Searching for a wanted minimum direct gap across crystals that contain arsenic

Among 14 crystals that contain arsenic, we look for one whose minimum direct gap comes to 0.551 eV, allowing 0.070 eV either way. We calculate the minimum direct gap with r2SCAN in VASP 6.6.1, one crystal at a time. The crystal structures used here were relaxed beforehand with a different method, LDA. The following table gives the mean atomic mass of each candidate. These values are known before the search begins.

```
candidate     structure  mean atomic mass (u)
Al6Sb2As3P         Pmm2                    55
CsCd4As3         P4/mmm                   101
Ga5SbAs2P2          R3m                    68
AlGa4As5             Cm                    68
Al3As2P           I-4m2                    44
InAs        zinc blende                    95
B3SbAsP            P3m1                    43
In4As3P            Pmm2                    89
WAs2O7           P2_1/c                    45
Ga2InAs3           Imm2                    80
AlGaSbAs           P3m1                    73
AlGa4As3P2          R3m                    59
Ga5AsP4             R3m                    55
Ga3AlAs4             Cm                    67
```

Let us use what is already known about crystals that contain arsenic. For these crystals, earlier results show that a higher mean atomic mass mostly comes with a smaller minimum direct gap, and this helps us decide which candidate to try.

To begin, we calculate Ga2InAs3 and obtain a minimum direct gap of 0.734 eV.

The result is above the target. Moving to a higher mean atomic mass leads to In4As3P, whose mean atomic mass is 89 u. The calculation gives 0.532 eV.

This lies close enough to 0.551 eV, so the search ends with this crystal after two runs.